## Searching crystals that contain tellurium for a given effective electron mass

Problem: which of the 9 crystals that contain tellurium has an effective electron mass of 0.198 mₑ, to within 0.008 mₑ? The effective electron mass is calculated with LDA in GPAW with local orbitals, one candidate at a time. All structures were first relaxed using r2SCAN+rVV10.

For reference, earlier calculations provide the minimum direct gap of every candidate:

```
candidate   structure  minimum direct gap (eV)
Ge3SnTeSe3         Pm                      0.6
Pb8Te3Se4S         Pm                      0.3
GeBi4Te6S       P-3m1                      0.4
Ge4TeSe2S          Pm                      0.8
ScGe2SbTe5       P3m1                      0.5
Pb4TeSe2S          Pm                      0.4
Pb2TeSe        Pmn2_1                      0.5
GeAs4Te6S       P-3m1                      0.4
Ge4Te2SeS          Pm                      0.3
```

Earlier results suggest that, for crystals that contain tellurium, a larger minimum direct gap usually comes with a larger effective electron mass, so we choose accordingly. Starting with Ge4TeSe2S, the calculated effective electron mass is 0.336 mₑ. Above target, so the next candidate has a smaller minimum direct gap. This is Ge3SnTeSe3, at 0.6 eV, giving 0.414 mₑ. The result for Ge3SnTeSe3 moved away from the target, against the rule of thumb, so the minimum direct gap is not all that counts. The search continues. Since the value exceeds the target, we choose a smaller minimum direct gap: Pb8Te3Se4S (0.3 eV), which gives 0.132 mₑ. Since the value falls short of the target, we choose a larger minimum direct gap: GeBi4Te6S (0.4 eV), which gives 0.202 mₑ. We have found the crystal matching 0.198 mₑ, after four runs.